To identify which of 17 crystals of space group Pm that contain sulfur reaches a minimum direct gap of 1.749 eV within 0.060 eV, the minimum direct gap is calculated candidate by candidate with LDA as implemented in SIESTA. The mean nearest-neighbour distance of each candidate, known from earlier calculations, is listed in the following table.

```json
[
  {"candidate": "W4SeS7", "mean nearest-neighbour distance (Å)": 2.4033},
  {"candidate": "ZrSeS2", "mean nearest-neighbour distance (Å)": 2.4103},
  {"candidate": "Pb4TeSeS2", "mean nearest-neighbour distance (Å)": 2.9059},
  {"candidate": "Li2H2SO", "mean nearest-neighbour distance (Å)": 1.4335},
  {"candidate": "Al8Te3Se3S2", "mean nearest-neighbour distance (Å)": 2.4388},
  {"candidate": "Mo4TeSe6S", "mean nearest-neighbour distance (Å)": 2.5077},
  {"candidate": "W2Mo2Se7S", "mean nearest-neighbour distance (Å)": 2.4937},
  {"candidate": "Ga8Te3Se3S2", "mean nearest-neighbour distance (Å)": 2.4387},
  {"candidate": "GePbSeS", "mean nearest-neighbour distance (Å)": 2.7192},
  {"candidate": "ZrHf3Se2S6", "mean nearest-neighbour distance (Å)": 2.5274},
  {"candidate": "ZrHf3Se3S5", "mean nearest-neighbour distance (Å)": 2.5383},
  {"candidate": "MgZnCd2S4", "mean nearest-neighbour distance (Å)": 2.3815},
  {"candidate": "ZrHfSe2S2", "mean nearest-neighbour distance (Å)": 2.5522},
  {"candidate": "Ga2In6Se5S3", "mean nearest-neighbour distance (Å)": 2.5081},
  {"candidate": "Ge4Te2SeS", "mean nearest-neighbour distance (Å)": 2.5798},
  {"candidate": "W2Mo2Te6SeS", "mean nearest-neighbour distance (Å)": 2.5911},
  {"candidate": "Sn4SeS7", "mean nearest-neighbour distance (Å)": 2.5947}
]
```

In earlier results for crystals of space group Pm that contain sulfur, crystals with a larger mean nearest-neighbour distance were mostly found to have a smaller minimum direct gap, and this was taken into account in choosing the next candidate.

The search is begun with Ge4Te2SeS, giving 0.423 eV.

To raise the result, a crystal with a smaller mean nearest-neighbour distance is selected: W4SeS7 (2.4033 Å). Its calculation yields 1.358 eV.

Linear estimation based on the previous two results points to a mean nearest-neighbour distance of about 2.3295 Å. Accordingly, MgZnCd2S4, with 2.3815 Å, is calculated next, giving 1.790 eV.

This crystal is therefore the one that was sought, and the search was concluded after three runs.